Among 15 crystals of space group R-3m, is there one whose volume per atom comes to 23.36 Å³, within 0.60 Å³? The volume per atom of each candidate is worked out in turn, using PBEsol in the unnamed plane-wave code.

Each candidate comes with a known mean atomic mass, listed here:

```
candidate    mean atomic mass (u)
Al2AsP                         40
In2PCl                         74
Bi                            209
Nb3Co4Ag                       78
NiW                           121
RbCd4As3                       95
NaVSe2                         58
Al4CuPt                        61
LaAgO2                         70
MgCN2                          16
NiCu                           61
Mg8TeSe4S3                     46
Ca3LiMgB3N6                    19
InAuTe2                       142
AlNi                           43
```

Looking at earlier results for crystals of space group R-3m, a higher mean atomic mass generally comes with a larger volume per atom. This trend, limited to crystals of space group R-3m, shapes the search.

First up is In2PCl: its volume per atom comes out at 24.05 Å³. That is too high, so the next candidate should have a lower mean atomic mass: Al4CuPt, with 61 u. It gives 16.41 Å³. A straight line through the last two points suggests a mean atomic mass near 73 u. Of those left, LaAgO2 (70 u) comes closest, and yields 18.94 Å³. So the search stops short. Taken together with the rule that has guided it, the results so far place the wanted mean atomic mass between 70 u and 74 u, and not one of the candidates left to try lies there. Of everything calculated, In2PCl came nearest, with 24.05 Å³.